Which of 13 crystals that contain sodium has a longitudinal speed of sound of 4.6 km/s, within 0.1 km/s? To find out, we calculate the longitudinal speed of sound for one candidate after another with PET-MAD-S 1.6 in UPET 0.3.1. From previous calculations we already know the volume per atom of each candidate. These values are listed here.

| candidate | structure | volume per atom (Å³) |
|---|---|---|
| Na2AgAs | Cmcm | 22.71 |
| Na2Ag2TeSe | P4mm | 23.75 |
| NaPd2 | P6_3/mmc | 17.75 |
| Cs2Na2PBr | P4mm | 35.15 |
| KNaI2 | R-3m | 38.32 |
| NaLiVBiO6 | R3 | 11.85 |
| NaLiBr2 | P4/mmm | 23.70 |
| NaScAg2AsP | P321 | 18.98 |
| Na2CdSi | F-43m | 20.44 |
| NaCd3 | Cu3Au type | 22.72 |
| Na3AgF4 | Pm-3m | 13.28 |
| Na2AlCoO4 | C2/m | 9.30 |
| Na2Mg2SbP | P4mm | 24.18 |

The choice is guided by a pattern seen in earlier results for crystals that contain sodium: a larger volume per atom mostly comes with a lower longitudinal speed of sound. A first calculation for KNaI2 gives a longitudinal speed of sound of 2.8 km/s. Below target. The next choice is Na2Mg2SbP, with a smaller volume per atom of 24.18 Å³. Its result is 3.9 km/s. Drawing a straight line through the two latest results suggests a volume per atom of roughly 15.18 Å³. The closest remaining crystal is Na3AgF4, at 13.28 Å³, which yields 4.6 km/s. This is the crystal we were looking for, so the search ends here, after three runs.